### Pressure and the density of Mo4TeSeS6 (Pm)

The pressure required for Mo4TeSeS6 (Pm) to have a density of 6.526 g/cm³, within a tolerance of 0.030 g/cm³, is found through a series of PBE+D3(BJ) calculations in VASP 6.6.1. Calculations are available only at the settings 0, 2, 4 and 8 GPa.

A first calculation at 0 GPa yields 5.902 g/cm³.

It is known that pressure raises the density. As the result so far is too low, the search moves to 2 GPa, where the value is 6.105 g/cm³.

A linear estimate from the last two results places the target near 6.1 GPa. The closest setting available, 8 GPa, yields 6.531 g/cm³.

This satisfies the tolerance, which concludes the search.